For HfNbC2 (P4/mmm), the question is which biaxial strain in the (100) plane yields a minimum optical phonon frequency of 176.5 cm⁻¹, within 0.7 cm⁻¹. The answer is sought through PBE calculations performed with VASP. The admissible settings are limited to -1.6, -0.8, 0, +0.8 and +1.6 %.

The search begins at -1.6 %, which gives 190.6 cm⁻¹. An extreme setting was used for the first run, and the resulting value exceeded the target. The remaining settings all lie on one side of it. Of these, -0.8 % came next and gave 188.2 cm⁻¹. Because the previous step fell short, the search proceeds further, to 0 %. The value obtained is 185.4 cm⁻¹. A linear estimate from the last two results places the target near +2.54 %. At +1.6 %, the closest setting available, the value is 176.1 cm⁻¹. The value is sufficiently close to the target of 176.5 cm⁻¹, and the search is complete after four runs.